Search among crystals of space group Cmm2 for a given bulk modulus

The question is which of 8 crystals of space group Cmm2 reaches a bulk modulus of 234.48 GPa, with a tolerance of 3.00 GPa. Candidates are calculated individually with LDA in VASP. For each candidate, the formation energy from earlier calculations is given below.

| candidate | formation energy (eV/atom) |
|---|---|
| TiTaW2 | −0.019 |
| AlGa3P2N2 | −0.496 |
| Ga2In2SbP3 | −0.191 |
| ZnIn2Se2S2 | −0.632 |
| Sc2ZnSe2S2 | −1.281 |
| ZnCd3Te2Se2 | −0.444 |
| ZnAl2Se2S2 | −0.946 |
| ZnGa2Se2S2 | −0.707 |

For crystals of space group Cmm2, earlier results link a higher formation energy with a higher bulk modulus in most cases. Candidates are picked on that basis.

The first calculation, for Sc2ZnSe2S2, yields a bulk modulus of 36.97 GPa. To bring the value up, TiTaW2 is calculated next, with a higher formation energy of −0.019 eV/atom. It yields 233.97 GPa. This is within the tolerance. The search ends after two runs with this crystal.